Search over share of Si replaced by In for a target lattice parameter b of Mo2Si3Ge (Amm2)

At which share of Si replaced by In does the lattice parameter b of Mo2Si3Ge (Amm2) come to 4.5720 Å, to within 0.0020 Å? Calculations with PBEsol in VASP 6.6.1 are used to find out. Only the settings 0, 5.56, 8.33 and 16.67 % can be run.

The search starts at 16.67 %, with a result of 4.6004 Å.
The first run used a setting at one end of the range, and its result was too high. Only settings on one side of it remain, so 8.33 % is run next. It gives 4.5826 Å.
The linear estimate is 3.4 %. The next run is therefore at 5.56 %, and it gives 4.5725 Å.
This is within the tolerance, and the search ends.